**Identifying a crystal with a specified minimum direct gap among crystals of space group Cm**

The task is to identify, among 11 crystals of space group Cm, one with a minimum direct gap of 0.788 eV within 0.070 eV. Calculations with PBEsol in VASP are carried out for one candidate at a time. Earlier calculations give the following values of the volume per atom for the candidates.

```
candidate    volume per atom (Å³)
AlGa2BAs4                   20.26
Pb7Te3Se3S                  30.19
Li4SiGeO6                   10.22
Sc2Al3Ga2N7                  9.54
InB5N6                       7.81
Zn3Cd3SeS5                  22.48
Mg2CdGeO4                   12.63
Cd4Se3S                     27.35
Al4SbP3                     22.41
Be5HgTe6                    23.85
Cd5Se2S3                    26.12
```

The choice among the candidates draws on earlier results for crystals of space group Cm, in which those with a larger volume per atom mostly have a smaller minimum direct gap. The search started from Be5HgTe6, for which the calculated minimum direct gap is 1.875 eV. Since the value exceeds the target, the next candidate was chosen with a larger volume per atom. This is Pb7Te3Se3S, at 30.19 Å³, and the result was 0.280 eV. From a linear estimate through the last two points, a volume per atom of about 28.17 Å³ is expected to meet the target. Cd4Se3S, with 27.35 Å³, lies closest, and it gave 0.607 eV. Joining the last two results by a straight line gives a volume per atom of about 25.78 Å³ for the target. Among those left, Cd5Se2S3 (26.12 Å³) is nearest, and its result was 0.721 eV. The result matches the target of 0.788 eV, so this is the crystal that was looked for.